This section searches 11 crystals of three elements for one whose transverse speed of sound is 4.2 km/s, within 0.1 km/s. Each candidate is calculated in turn with PET-OMat-S in UPET 0.3.1. Earlier calculations give the following volume per atom for each of the candidates.

```
candidate         volume per atom (Å³)
Zr2CrSi6 (C222)                   15.1
HfTiC2 (C2/m)                     11.4
In3AsP2 (C222_1)                  27.5
Ag3BiS3 (R3c)                     23.7
TaNb7N8 (P-6m2)                   10.9
Al4NiRu3 (Im-3m)                  13.2
W3MoO12 (R-3)                     14.2
CoPdGe2 (P2_1/c)                  14.8
TiAl2Rh (R-3m)                    15.5
PtIrSi2 (Pmc2_1)                  14.9
ZnCo4Pb (P-6m2)                   13.6
```

Since earlier results for crystals of three elements show that those with a larger volume per atom mostly have a lower transverse speed of sound, the volume per atom of each candidate offered a guide to where its transverse speed of sound would lie.

The search starts with CoPdGe2, which gives a transverse speed of sound of 2.6 km/s. This is too low, so a crystal with a smaller volume per atom is next: HfTiC2, whose volume per atom is 11.4 Å³. It gives 4.2 km/s. The search ends here, as this crystal is the one that was looked for.